At which share of S replaced by Se does the volume per atom of Bi2Sb2Te3S3 (Cm) come to 26.683 Å³, within 0.070 Å³? This is determined by calculations with PET-OMAD-S+D3(BJ) in UPET. The search is confined to 0, 16.7, 50, 83.3 and 100 %, since runs are possible at these settings only.

The initial calculation is made at 100 % and returns 28.096 Å³. Setting 83.3 % was chosen next. The first run, at the end of the available range, had given a value above the target, which leaves only settings on one side. The run with 83.3 % gives 27.899 Å³. The value moved toward the target without reaching it. A run further on, at 16.7 %, yields 26.933 Å³. Not far enough yet. At 0 %, further along, the value is 26.688 Å³. The search ends here, since the result is close enough to the target. Total: four runs.